One of 9 crystals that contain nitrogen is wanted whose Young's modulus is 473.16 GPa within 20.00 GPa. The Young's modulus comes from PBEsol runs in the unnamed code, one crystal per run.

Table: volume per atom of each candidate, from earlier calculations.

```
candidate   structure  volume per atom (Å³)
ThNCl          P4/nmm                18.787
Mg2Sc6N         Fm-3m                20.577
Sc4GaN5          R-3m                10.787
HfTiNbN3         I4mm                10.528
LuZrN2           R-3m                12.273
HfWCN            P3m1                11.008
Sc3Al2InN6       C2/m                10.556
TiNb3N4          Pmm2                10.163
HfNb3N4         P-6m2                10.657
```

In earlier results for crystals that contain nitrogen, volumes per atom and Young's moduli mostly move in opposite directions: a larger volume per atom, a lower Young's modulus. The selection follows this trend.

First run: HfNb3N4, giving 495.83 GPa. Since that is too high, HfWCN, with a larger volume per atom of 11.008 Å³, is next. Result: 484.27 GPa. This crystal is the one sought, and the search ends here.